Which of 10 films that contain cadmium has an ionisation energy of 4.85 eV, within 0.05 eV? The ionisation energy is computed one candidate at a time with PBE in VASP.

The band gap of every candidate is already known from previous calculations:

| candidate | crystal structure | film | band gap (eV) |
|---|---|---|---|
| MnCdTe2(100) | Pmn2_1 | 9.2 Å | 0.7 |
| KCdCl3(010) | Pnma | 6.1 Å | 3.6 |
| ZnCdSe2(11-20) | R3m | 12.6 Å | 1.3 |
| Zn4CdTeS4(010) | R3m | 4.0 Å | 2.5 |
| Cd3SeS2(11-20) | P3m1 | 8.5 Å | 1.5 |
| CdSe(10-10) | wurtzite | 11.4 Å | 1.1 |
| ZnCd2S3(11-20) | P3m1 | 8.1 Å | 1.9 |
| MgZnCdTe3(11-20) | P3m1 | 9.1 Å | 1.8 |
| BaCd2P2(10-11) | P-3m1 | 3.4 Å | 1.2 |
| Zn3CdO4(11-20) | P3m1 | 8.4 Å | 1.0 |

For films that contain cadmium, previous calculations show band gap and ionisation energy mostly rising together: a larger band gap, a higher ionisation energy. The choice follows from that.

I started with ZnCdSe2(11-20). Its ionisation energy comes out as 5.68 eV. Above the target. A smaller band gap is tried with MnCdTe2(100) (0.7 eV), which gives 4.84 eV. So the answer is MnCdTe2(100), with 4.84 eV for a target of 4.85 eV, found in two runs.